**Matching a target effective electron mass among crystals of space group P-3m1**

The question was which of 10 crystals of space group P-3m1 had an effective electron mass of 0.23 mₑ, within 0.01 mₑ. The effective electron mass was calculated for one candidate at a time with LDA in SIESTA 5.4.2. The calculations used structures previously relaxed with PBE.

The following table lists the band gap of every candidate, as obtained in earlier calculations.

```
candidate   band gap (eV)
ScAl3O6             3.932
HgSnPb4S6           0.373
NaLiCu2Te2          0.741
Zn2NiO3             0.401
Al2InN3             2.095
NaLiAg2Te2          0.419
CsAu3S2             2.400
CsLi3S2             2.474
BaSrMg4Bi4          0.356
ScInN2              0.580
```

The choice of candidates followed earlier results for crystals of space group P-3m1, in which a larger band gap mostly came with a larger effective electron mass. First, HgSnPb4S6 was taken, giving an effective electron mass of 0.16 mₑ. To raise the value, ScInN2 was calculated next, its band gap being 0.580 eV and thus larger. The result was 0.34 mₑ. Too high. The search moved to a smaller band gap and chose Zn2NiO3, at 0.401 eV, which gave 0.23 mₑ. The crystal therefore met the requirement, and the search stopped here.